Calculations with r2SCAN in VASP 6.6.1 determine the biaxial strain in the (001) plane that brings the Fermi velocity of FeNiPt2 (P4/mmm) to 4.21 ×10⁵ m/s within 0.01 ×10⁵ m/s. Runs are possible only at -1.5, -0.75, 0, +0.75 and +1.5 %.

First run at 0 % gives 4.27 ×10⁵ m/s. Too high. One run does not show which way to go, so a second run at −1.5 %: 4.40 ×10⁵ m/s. A straight line through the last two runs reaches the target at about +0.69 %. The nearest available setting, +0.75 %, gives 4.21 ×10⁵ m/s. The search is complete after three runs, as this result lies within tolerance.